Target: a band gap of 1.459 eV, within 0.100 eV, among 12 crystals that contain antimony. Candidates are calculated sequentially with PBE in VASP. Values of formation energy from earlier calculations are available for all candidates:

\begin{tabular}{lrr}
\hline
candidate & structure & formation energy (eV/atom) \\
\hline
Al2Ga2Sb3As & Pm & -0.21 \\
Sc2BiSbTe4Se2 & Pm & -0.74 \\
B2SbP & P3m1 & 0.15 \\
Ga2In4Sb3As3 & Pmn2\_1 & -0.16 \\
Mn2Rh2SbAs3 & Pm & -0.31 \\
MnCrSb2 & P-3m1 & 0.03 \\
Li16Sb2N8O & R-3 & -0.60 \\
Ga4InSb5 & R3m & -0.14 \\
Al3Ga2Sb3As2 & Cm & -0.24 \\
BaSb2O6 & P-31m & -1.91 \\
Ga5In3SbAsP6 & Cm & -0.27 \\
InCu2Sb & Pmn2\_1 & 0.06 \\
\hline
\end{tabular}

In earlier results for crystals that contain antimony, crystals whose formation energy is higher mostly have a band gap that is smaller. This trend steers the search.

We begin with InCu2Sb, which gives 0.000 eV. Since the value is too low, Li16Sb2N8O is tried next because of its lower formation energy of -0.60 eV/atom. Its result is 2.413 eV. The last two results, joined by a straight line, indicate a formation energy of around -0.34 eV/atom. The closest candidate still available is Mn2Rh2SbAs3 (-0.31 eV/atom). Its result is 0.000 eV. The search ends here without a match. On the basis of the results so far and the rule guiding the search, the wanted crystal should have a formation energy between -0.60 eV/atom and -0.31 eV/atom, but none of the candidates not yet calculated falls in that range. The closest result was that of Li16Sb2N8O, at 2.413 eV.